The question here is at which biaxial strain in the (111) plane the maximum atomic spin moment of CoIrMo6 (Pm-3) reaches 1.104 μB, within 0.006 μB. We answer it with PW91 calculations in FLEUR. These calculations use structures that were relaxed with a different method, PBE. The settings we can run are -0.75, 0, +0.75 and +1.5 %, and those are the only ones available to us.

A first run at 0 % gives 1.123 μB. That is too high, and from one run we can't tell which way to go. So we try +1.5 % as well, which gives 1.176 μB. From the last two runs, a linear estimate says about -0.54 %. We go to -0.75 %, as close as we can get, and the result is 1.093 μB. So the search ends without a setting that works. The results for -0.75 % and 0 % sit on either side of 1.104 μB, and each is outside the tolerance. Of the two, -0.75 % comes closest, with 1.093 μB. Drawing a straight line between them, we would reach the target at roughly -0.47 %.